Let's find the pressure at which the volume per atom of Mo2C (Pbcn) hits 11.76 Å³, within 0.01 Å³. We use GPAW with LDA for each run. The settings we can run are 0, 2.5, 5 and 7.5 GPa, and those are the only ones available to us.

We begin at 0 GPa, which gives 11.93 Å³.

The result is too high. It helps to recall that pressure lowers the volume per atom. Following that, we try 2.5 GPa, which gives 11.84 Å³.

From the last two runs, a linear estimate says about 4.7 GPa. We go to 5 GPa, as close as we can get, and the result is 11.75 Å³.

This is close enough to 11.76 Å³, and we can stop after three runs.